A maximum zone-centre phonon frequency without LO shift of 136.8 cm⁻¹ is wanted, within 30.0 cm⁻¹. The candidates are 14 crystals of space group P3m1. Each is calculated in turn, with MACE-MPA-0 in MACE. Known values of mean atomic mass are given for all candidates in the following table.

```
candidate    mean atomic mass (u)
ScGaN2                      35.67
Mg2Mn4SeS5                  42.30
ZnHg3Se2S2                 111.15
In3Ag2Au9Pd                162.62
Al2GaCo2                    48.31
In2Ni2Au                   108.80
CoPtSi                      94.03
AuPd2SnSb                  130.06
YAl2GaN4                    33.58
Ta2Nb3CN4                   70.87
NbVCN                       42.47
HgSiAsN                     79.40
Si3C13                      15.02
ZnHg2S3                     93.79
```

Earlier results are available for crystals of space group P3m1. They show that those with a higher mean atomic mass mostly have a lower maximum zone-centre phonon frequency without LO shift, and the candidates are chosen accordingly.

1. First, CoPtSi is calculated. The result is 375.2 cm⁻¹.
2. The result is too high. A higher mean atomic mass is therefore sought. AuPd2SnSb is chosen (130.06 u), and it gives 175.6 cm⁻¹.
3. This is too high. So a crystal with a higher mean atomic mass is taken next: In3Ag2Au9Pd, with 162.62 u. It gives 155.9 cm⁻¹.

With this crystal, the search is complete after three runs.